### Finding a crystal with a target elastic constant C11 among crystals that contain gallium

The aim is to find, among 13 crystals that contain gallium, one with an elastic constant C11 of 213.77 GPa to within 8.00 GPa. Each candidate is calculated in turn with r2SCAN in the unnamed code.

The table lists the mean nearest-neighbour distance for each candidate, taken from earlier calculations.

```
candidate           mean nearest-neighbour distance (Å)
GaCuO2 (P6_3/mmc)                                  1.88
AlGa5N6 (R3)                                       1.92
Al2GaBiAs2 (P3m1)                                  2.50
Al5GaP3N3 (P3m1)                                   2.03
Ga2CuPS2 (I-4m2)                                   2.31
GaIn5SbP5 (P3m1)                                   2.54
AlGa3In2N6 (P3m1)                                  1.96
LuGa2InO6 (P-3m1)                                  1.99
GaBP2 (R3m)                                        2.08
GaAs (zinc blende)                                 2.45
ScGa2InO6 (P-3m1)                                  1.98
Lu6AlGaO12 (R-3)                                   2.03
Ga2MoO6 (P4_2/mnm)                                 1.92
```

For crystals that contain gallium, earlier results link a larger mean nearest-neighbour distance to a lower elastic constant C11 in most cases. Candidates are picked with this in mind.

The first result, for GaAs, is 117.03 GPa.

The result falls short of the target. We move to a smaller mean nearest-neighbour distance and take Ga2CuPS2 (2.31 Å), which yields 158.23 GPa.

The straight line through the last two results reaches the target at a mean nearest-neighbour distance of about 2.12 Å. Next is GaBP2, whose mean nearest-neighbour distance of 2.08 Å is nearest, and the result is 219.02 GPa.

This crystal falls within the tolerance and is therefore the match. The search took three runs.